**Log: volume per atom of Sr2TiRuO6 (P4/mmm) as a function of biaxial strain in the (001) plane**

Target for Sr2TiRuO6 (P4/mmm): a volume per atom of 12.53 Å³, within 0.05 Å³. I change the biaxial strain in the (001) plane and calculate each setting with PBE in VASP. My runs have to be done at one of -3, -1.5, 0, +1.5 and +3 %.

I started at 0 % and got 12.26 Å³. So far the result is too low. I know that stretching a crystal usually gives it more volume, so the next setting to try was +3 %. It gave 12.80 Å³.

Drawing a straight line through the last two points puts the target near +1.5 %. At +1.5 %, the nearest available, the result is 12.53 Å³. Close enough to 12.53 Å³. Search done.